Matching a desired density within crystals of space group Fd-3m

Among 12 crystals of space group Fd-3m, we seek one with a density of 7.955 g/cm³ to within 0.300 g/cm³, calculating the density with PBE in SIESTA for one candidate at a time.

Each candidate is listed below together with its mean atomic mass, which is known beforehand.

```
candidate  mean atomic mass (u)
Co3S4                        44
La2Hf2O7                     68
CdCu                         88
SnO2                         50
Nb2Hg2O7                     64
Hf3N4                        84
MgCd                         68
Lu2Ti2O7                     51
LiAl                         17
KOs2S6                       68
Pt3S4                       102
Lu2Zr2O7                     59
```

Among crystals of space group Fd-3m, previous calculations show that a higher mean atomic mass generally accompanies a higher density. The selection is informed by this correlation. We begin with Pt3S4, for which the density is 9.253 g/cm³. With the value too high, a lower mean atomic mass is sought, and CdCu (88 u) is selected. It returns 9.042 g/cm³. The result is above the target, so Hf3N4, with a lower mean atomic mass of 84 u, is calculated next and gives 10.473 g/cm³. Contrary to expectation, Hf3N4 takes the result further from the target. The mean atomic mass is thus not all that matters, and the search proceeds. With the value too high, a lower mean atomic mass is sought, and Nb2Hg2O7 (64 u) is selected. It returns 7.905 g/cm³. The target is reproduced within the tolerance, and this crystal is accordingly selected.